## Which share of Ge replaced by Si gives Ge3N4 (Fd-3m) the wanted electronic permittivity

The aim is to find the share of Ge replaced by Si at which the electronic permittivity of Ge3N4 (Fd-3m) comes to 5.817, within 0.090, using PBE calculations in the unnamed plane-wave code. The accessible settings are limited to 0, 33.3, 66.7, 83.3 and 100 %, and no intermediate values can be run.

A first run at 83.3 % yields 5.580.

To find the direction, a second run is made at 33.3 %, because the first value is too low. The result is 6.436.

A straight line through the last two runs reaches the target at about 69 %. The nearest available setting is 66.7 %, which gives 5.859.

The search is complete, since this value is within the tolerance.